Among 8 crystals that contain aluminium, we seek one with a minimum direct gap of 1.15 eV ± 0.04 eV, computing candidates in turn with r2SCAN+rVV10 using VASP 6.6.1. Geometries come from an earlier relaxation with HSE06.

Already known for all candidates is the mean atomic mass, shown below.

\begin{tabular}{lrr}
\hline
candidate & structure & mean atomic mass (u) \\
\hline
Al2CdTe4 & P-42m & 96.68 \\
Sc3Al4GaN8 & Cm & 26.54 \\
CaAl2Te4 & P-42m & 86.35 \\
ZnAl2Te4 & P-42m & 89.96 \\
Al2AsP & Pmn2\_1 & 39.96 \\
LaAlAu2O4 & C2/m & 77.98 \\
AlGaTeS2 & Pmm2 & 57.69 \\
Al2HgTe4 & P-42m & 109.28 \\
\hline
\end{tabular}

For crystals that contain aluminium, earlier results link a higher mean atomic mass mostly to a smaller minimum direct gap. This guides the selection.

1. The first candidate, ZnAl2Te4, gives 1.99 eV.
2. Too high. A higher mean atomic mass is needed, so Al2HgTe4 (mean atomic mass 109.28 u) is calculated, giving 1.16 eV.

This crystal is the one sought, and the search ends.